## Tuning the minimum direct gap of PtSnS4 (P-3m1) through the biaxial strain in the (0001) plane

The task was to set the biaxial strain in the (0001) plane so that PtSnS4 (P-3m1) had a minimum direct gap of 1.989 eV, within 0.010 eV. Calculations with G0W0@PBE in ABINIT answered it. We did not relax the structures here. That had been done earlier with PBE+D3(BJ). Runs were possible only at -1, 0, +1 and +2 %.

First we tried +1 %. That gave 1.861 eV.

That was too low. One run did not show which way to go, so we tried 0 %. It gave 1.994 eV.

The target was 1.989 eV, and this result fell within the tolerance. The search ended.